Calculations with PBEsol in Quantum ESPRESSO are used to establish the biaxial strain in the (001) plane that gives Ga2O3 (C2/m) a density of 5.57 g/cm³, to within 0.02 g/cm³. Runs are limited to the following settings: 0, +1.5, +3 and +4.5 %.

At +1.5 %, a value of 5.77 g/cm³ is obtained. So far the value is too high. It is known that stretching a crystal usually lowers its density, and the search is therefore moved to +3 %, where 5.65 g/cm³ results. A linear estimate from the last two results places the target near +4.0 %. The closest setting available is +4.5 %, which yields 5.53 g/cm³. The search ends without a suitable setting. The neighbouring settings +3 % and +4.5 % give results on either side of the target, 5.57 g/cm³, and both lie outside the tolerance. The nearest result, 5.53 g/cm³, belongs to +4.5 %. Linear interpolation places the target at about +4.0 %.

In the table below, each run is given in the order in which it was performed.

| strain (%) | density (g/cm³) |
|---|---|
| 1.5 | 5.77 |
| 3 | 5.65 |
| 4.5 | 5.53 |